**Matching a target substitution energy among silver-doped crystals**

The question is which of the 10 silver-doped crystals reaches a substitution energy of 2.166 eV within 0.080 eV. Each candidate gets its own calculation with PBEsol in the unnamed code. The candidates and their distances to the site's neighbours from earlier calculations are listed in the table.

```
candidate	crystal structure	defect	mean distance to neighbours (Å)
CdCu2SnTe2Se2	Fmm2	Ag-doped, cell of 32 atoms	2.6523
Pt7Ir	Cmmm	Ag-doped, cell of 32 atoms	2.7822
LiCdPt6	P4/mmm	Ag-doped, cell of 32 atoms	2.7902
HfNi2Si2	I4/mmm	Ag-doped, cell of 25 atoms	2.3912
Cu3SbTe4	I-42m	Ag-doped, cell of 32 atoms	2.7004
CuAuSn2	P3m1	Ag-doped, cell of 36 atoms	2.7748
BaTiO3	Amm2	Ag-doped, cell of 40 atoms	2.0861
MgCdSeS	P3m1	Ag-doped, cell of 36 atoms	2.5245
Zn2HgTe2Se	Cm	Ag-doped, +4.5% biaxial strain in the (10-10) plane, cell of 24 atoms	2.6669
CdHgTeS	R3m	Ag-doped, cell of 28 atoms	2.6301
```

Earlier results for silver-doped crystals show that a larger distance to the site's neighbours mostly goes with a lower substitution energy. This guides the choice among the candidates. First comes Ag-doped CdHgTeS, with a substitution energy of 1.091 eV. The result lies below the target. Next is Ag-doped MgCdSeS, with a smaller distance to the site's neighbours of 2.5245 Å. It gives 2.160 eV. This crystal is the one sought. No further candidates need checking.